The question is at which pressure the minimum direct gap of Li8HfO6 (R-3) reaches 5.958 eV, within 0.010 eV. I answered it with PBEsol calculations in Quantum ESPRESSO. Only 0, 3, 6, 9 and 12 GPa are available as settings for the runs, so intermediate values can't be checked directly.

First run: 0 GPa, giving 5.679 eV. Since the first run used an extreme setting and its value was too low, the search can only move one way from there. The next run, with 6 GPa, gave 5.860 eV.

A straight line through the last two runs hits the target at about 9.2 GPa. The nearest setting available is 9 GPa, which gives 5.911 eV. Drawing a straight line through the last two results puts the target at roughly 11.8 GPa. The closest available setting, 12 GPa, gives 5.953 eV. This one is inside the tolerance, which ends the search.

Here are all the runs described above, in the order I ran them:

| pressure (GPa) | minimum direct gap (eV) |
|---|---|
| 0 | 5.679 |
| 6 | 5.860 |
| 9 | 5.911 |
| 12 | 5.953 |